Setting the isotopically pure lattice thermal conductivity at 300 K of CdS (wurtzite) by pressure

At what pressure does the isotopically pure lattice thermal conductivity at 300 K of CdS (wurtzite) reach 10.3 W/(m K), within 0.3 W/(m K)? Calculations with PET-OMat-S in UPET 0.3.1 answer this. Only 0, 1, 2 and 4 GPa are open to calculation.

The first setting tried is 1 GPa. It yields 15.0 W/(m K). That is too high. One run does not show which way to go, so we try 0 GPa. This gives 15.6 W/(m K). The step went the wrong way. A run at 4 GPa, on the opposite side, gives 10.4 W/(m K). At 4 GPa we have 10.4 W/(m K), close enough to 10.3 W/(m K). The search ends after three runs.